Using PBEsol in ABINIT 10.8.3, I searched for the pressure that brings the Fermi velocity of Ta (bcc) to 6.162 ×10⁵ m/s, within 0.008 ×10⁵ m/s. Runs can be done at 0, 1.5, 3 and 4.5 GPa and at no other setting.

The first run, at 0 GPa, gave 6.110 ×10⁵ m/s.
The first run, made at the limit of the available settings, produced a value that was too low. All remaining candidates therefore lay on one side of it, and of these I took 3 GPa, which gave 6.213 ×10⁵ m/s.
A linear estimate from the last two runs points to about 1.5 GPa. I used 1.5 GPa, the closest available setting, and it gave 6.162 ×10⁵ m/s.
Since this lies within the tolerance, no further runs were needed. The search took three runs in total.

The table below lists every run described above, in the order in which I made them.

```json
[
  {"pressure (GPa)": 0, "mean Fermi velocity (×10⁵ m/s)": 6.110},
  {"pressure (GPa)": 3, "mean Fermi velocity (×10⁵ m/s)": 6.213},
  {"pressure (GPa)": 1.5, "mean Fermi velocity (×10⁵ m/s)": 6.162}
]
```